## Strain normal to the plane of BaCaVO4 (I4mm) as a function of biaxial strain in the (100) plane

Runs in VASP with PBEsol are used to find the biaxial strain in the (100) plane at which the strain normal to the plane of BaCaVO4 (I4mm) comes to -1.01 %, to within 0.20 %. No setting other than -3, -1.5, +1.5 and +3 % can be run.

The first run, at -3 %, gives 2.55 %. So far the result is too high. It is known that a crystal that is stretched in a plane usually gets thinner across it. The search therefore moves to -1.5 %, which gives 1.20 %.

A straight line through the two latest points meets the target at roughly +1.0 %. Next is +1.5 %, the nearest available, giving -0.88 %. This is close enough, and the search ends.